Task: find which of 14 crystals that contain aluminium has a mean nearest-neighbour distance of 2.6616 Å, within 0.0300 Å. Mean nearest-neighbour distance calculated one candidate at a time with PBEsol in VASP. Table of candidates with mean atomic mass, known in advance:

```
candidate	mean atomic mass (u)
Al2Fe5 (R-3m)	47.60
AlCdAgTe3 (Cm)	105.01
AlPbP (P3m1)	88.39
ScAl2GaO6 (Pm)	26.46
Al3Cu3Ru4 (C2/m)	67.59
CsRbAl2BrCl5 (Imm2)	52.95
YAl2GaN4 (Pmm2)	33.58
Al7GaCu4 (R3m)	42.73
AlCuS2 (R3m)	38.66
Al2In5N7 (C2)	51.87
Sc2NbVAl4Sb4 (C222)	69.06
Al8Sb4As3P (R3m)	59.91
TaAlN2 (P-6)	58.99
Al5Ga3As8 (P1)	58.97
```

Earlier results for crystals that contain aluminium show that a higher mean atomic mass mostly goes with a larger mean nearest-neighbour distance. This guides the choice of candidates here.

First candidate: ScAl2GaO6. Mean nearest-neighbour distance: 1.8597 Å.

To bring the result up, AlPbP is calculated next, with a higher mean atomic mass of 88.39 u. It gives 2.4888 Å.

Below target, so higher mean atomic mass next: AlCdAgTe3, mean atomic mass 105.01 u, gives 2.6658 Å.

Accepted as the crystal looked for. Total: three runs.